# Picking out one of the crystals of space group P6_3/mmc by its density

The task is to pick, from 10 crystals of space group P6_3/mmc, one with a density of 7.033 g/cm³, allowing 0.300 g/cm³ either way. The density of each candidate is calculated with PBE in VASP 6.6.1, one at a time.

The table below gives the known mean atomic mass of each candidate.

```
candidate  mean atomic mass (u)
GdN                       85.63
CaO                       28.04
Sb3Se                    111.06
InBS2                     47.44
NaSr2                     66.08
SiN                       21.05
MoAs3                     80.18
Ga3W                      98.25
HfC3                      53.63
TmOsH                    120.06
```

To choose among the candidates, we relied on a trend seen in earlier results for crystals of space group P6_3/mmc: a higher mean atomic mass mostly goes with a higher density. The first candidate is NaSr2, and its density comes out as 2.217 g/cm³. We need to bring the value up, so the next crystal should have a higher mean atomic mass. We pick Sb3Se (111.06 u) and get 6.918 g/cm³. This is the crystal we were looking for, so the search ends here after two runs.